Goal: among 12 crystals that contain tin, find one with a minimum direct gap of 0.72 eV (tolerance 0.09 eV). Each candidate is calculated separately in SIESTA at the WC level. Structures used here were first relaxed at the PBE level. Listed below is the mean atomic mass of every candidate, known in advance.

| candidate | structure | mean atomic mass (u) |
|---|---|---|
| SiSn | R3m | 73.40 |
| AuSn2SbO6 | Pmm2 | 65.21 |
| Ca2ZrSnO6 | Pmm2 | 38.61 |
| ZnSnO3 | R-3 | 46.42 |
| SiGeSnO6 | P2 | 35.05 |
| SnPS3 | P2_1/c | 49.17 |
| SnC | zinc blende | 65.36 |
| SnPb4Se5 | I4/mmm | 134.24 |
| GeSnO4 | I4_1/a | 42.56 |
| HfSnC2 | P3m1 | 80.31 |
| ZrHfSn2O8 | C2/m | 52.93 |
| HfSi3GeSnN8 | Pm | 40.44 |

Earlier results for crystals that contain tin show that those with a higher mean atomic mass mostly have a smaller minimum direct gap. This guides the choice.

Starting with SiSn, the minimum direct gap comes out at 0.33 eV. To bring the value up, AuSn2SbO6 is chosen (mean atomic mass 65.21 u, lower). Result: 0.74 eV. This crystal fits the target, and the search ends after two runs.